Suppose we want a crystal with a substitution energy of −0.94 eV, give or take 0.20 eV, among 10 antimony-doped crystals that contain oxygen. We calculate the substitution energy of the candidates one by one with MACE-MPA-0+D3(BJ), using MACE 0.3.16.

We begin with what earlier calculations tell us: the distance to the site's neighbours of every candidate, shown in the table below.

| candidate | crystal structure | defect | mean distance to neighbours (Å) |
|---|---|---|---|
| Si3GeO8 | Cmmm | Sb-doped, cell of 24 atoms | 1.987 |
| Zn2SiO4 | I-42d | Sb-doped, cell of 28 atoms | 1.929 |
| BaSrZrHfO6 | P4/mmm | Sb-doped, cell of 40 atoms | 2.020 |
| Ca3GeO | Pm-3m | Sb-doped, cell of 40 atoms | 3.428 |
| PbTiO3 | P4mm | Sb-doped, cell of 40 atoms | 2.538 |
| Ba2ZnGe2O7 | P-42_1m | Sb-doped, cell of 24 atoms | 1.972 |
| Si2N2O | Cmc2_1 | Sb-doped, cell of 30 atoms | 2.057 |
| ScTaSi2O8 | I-4m2 | Sb-doped, cell of 36 atoms | 1.866 |
| MgZnO2 | P-4m2 | Sb-doped, cell of 32 atoms | 2.199 |
| Ba2ZrSnO6 | Fm-3m | Sb-doped, cell of 40 atoms | 2.026 |

To choose among the candidates, we relied on a trend seen in earlier results for antimony-doped crystals that contain oxygen: a larger distance to the site's neighbours mostly goes with a lower substitution energy. We begin the search with Sb-doped Si2N2O and obtain a substitution energy of 5.74 eV. Since we are above the target, we look for a larger distance to the site's neighbours. For Sb-doped Ca3GeO it is 3.428 Å, and the result is −0.90 eV. This is the crystal we were looking for, so the search ends here after two runs.